**Adjusting the volume per atom of NaF (rock salt) by varying the biaxial strain in the (001) plane**

The question is at which biaxial strain in the (001) plane the volume per atom of NaF (rock salt) reaches 12.70 Å³, within 0.03 Å³. Calculations with PBEsol in SIESTA 5.4.2 provide the answer. Only the settings -1.6, -0.8, 0, +0.8 and +1.6 % can be examined, as the runs are restricted to these values.

A first run at 0 % produces 12.55 Å³. Because stretching a crystal usually gives it more volume, a result that is too low points to the side of the range where +1.6 % lies, and the run at that setting gave 12.87 Å³. According to a linear estimate from the last two runs, the target lies near +0.75 %. At +0.8 %, the nearest setting available, the calculation yields 12.71 Å³. This is close enough to the target of 12.70 Å³, and the search ended after three runs.